A target density of states near the Fermi level of 0.771 states/eV per atom for TiCoSi (P-62m), within 0.005 states/eV per atom, is approached by varying the biaxial strain in the (11-20) plane, with each run computed using PBE in VASP. The accessible settings were limited to -3.6, -2.4, -1.2 and 0 %, and no intermediate values were considered.

The first run, at −3.6 %, gives 0.854 states/eV per atom.

The value from the first run at an extreme setting was found to be too high, which left settings on one side only. −2.4 % was taken next and gave 0.816 states/eV per atom.

The target is estimated at roughly −1.0 % by a straight line through the last two points. The calculation is performed at the nearest available setting, −1.2 %, giving 0.783 states/eV per atom.

Since the target has not yet been reached, the setting is moved further in the same direction to 0 %, where 0.757 states/eV per atom is obtained.

No setting meets the tolerance. The neighbouring settings −1.2 % and 0 % give results either side of the target of 0.771 states/eV per atom, but neither lies close enough. The nearer is −1.2 %, with 0.783 states/eV per atom, and a straight line between the two results reaches 0.771 states/eV per atom at about −0.6 %.